**Finding the share of S replaced by Se at which LiS (P6_3/mmc) reaches a chosen formation energy**

Using UPET with PET-OMat-S, several runs were made to find the share of S replaced by Se at which LiS (P6_3/mmc) has a formation energy of -0.915 eV/atom, allowing a difference of 0.003 eV/atom. No settings other than 0, 25, 50, 75 and 100 % can be used in the calculations.

The search starts at 0 %, where the result is -0.954 eV/atom. Since the first result was too low and it came from the setting at the very end of the range, the search had to move in the only direction left. This led to 25 %, which gave -0.932 eV/atom. From the last two runs, a straight line would reach the target near 44 %. Since the nearest available setting is 50 %, the next run uses it and gives -0.914 eV/atom. This meets the target of -0.915 eV/atom within the tolerance, and the search ends.